# Finding the pressure that gives SiS2 (Ibam) the wanted density

For SiS2 (Ibam), the task is to tune the pressure until the density is 2.22 g/cm³ to within 0.08 g/cm³. The calculations were done with r2SCAN in the unnamed plane-wave code. For reference, the setup only allows runs at 0, 1.8, 4.2, 9, 18, 30, 45 and 60 GPa.

At 0 GPa, the first calculation comes out at 1.93 g/cm³. As the value is too low and pressure raises the density, the search shifts to 18 GPa. That run gave 3.02 g/cm³. A straight-line fit to the last two runs points to about 4.8 GPa. The nearest setting is 4.2 GPa, with a result of 2.42 g/cm³. With the target bracketed by 0 GPa and 4.2 GPa, the next setting is 1.8 GPa, between them. That gives 2.22 g/cm³. This one is inside the tolerance, which ends the search.